Finding the biaxial strain in the (11-20) plane that gives HfWC2 (R-3m) a chosen mean nearest-neighbour distance

For HfWC2 (R-3m), a mean nearest-neighbour distance of 2.2294 Å is targeted, with a tolerance of 0.0020 Å. The biaxial strain in the (11-20) plane is varied, and each setting is calculated with r2SCAN in VASP. The available runs cover the settings -1.2, 0, +1.2 and +2.4 %. No other setting can be run.

The initial setting is 0 %. It gives 2.2233 Å.

The last result was too low. The correction follows from the fact that stretching a crystal usually moves its atoms apart. The next run was made at +2.4 %. This gave 2.2341 Å.

Following a straight line through the two latest results, the target should lie near +1.4 %. The run is made at +1.2 % and yields 2.2283 Å.

This value is within the tolerance. The search ends after three runs.